The question was at which biaxial strain in the (001) plane the mean nearest-neighbour distance of Si3Ge3Sn2 (Pm) would be 2.50 Å, with a tolerance of 0.01 Å. It was answered by runs with PBE in VASP. The available settings were limited to -2.4, -1.2, 0, +1.2 and +2.4 %, and no runs were made at other values.

The search began at 0 %, where the calculation gave 2.47 Å. It was known that stretching a crystal usually moves its atoms apart. As the value was too low, +1.2 % was chosen next, and it gave 2.48 Å. A straight line through the last two runs reached the target at about +3.6 %. The nearest available setting, +2.4 %, gave 2.50 Å. This lay within the tolerance, and no further settings were tried.